At what biaxial strain in the (001) plane does the strain normal to the plane of Mg3BN3 (P4/mmm) come to 0.8 %, within a tolerance of 0.1 %? This is settled by calculations at the LDA level in GPAW. Calculations are, however, available only at -2, -1, +1 and +2 %, so the answer must be drawn from these settings alone.

The first run, at +2 %, gives -0.7 %. +1 % is the setting taken next. The reasoning is straightforward: the value is at present too low, and a crystal that is stretched in a plane usually gets thinner across it. At +1 % the calculation gives -0.4 %. Taking the last two results to lie on a straight line gives an estimate of about -3.0 %, and the run is made at the nearest available setting, -2 %. It gives 0.8 %. The target of 0.8 % is thereby met to within the tolerance, and the search stops here.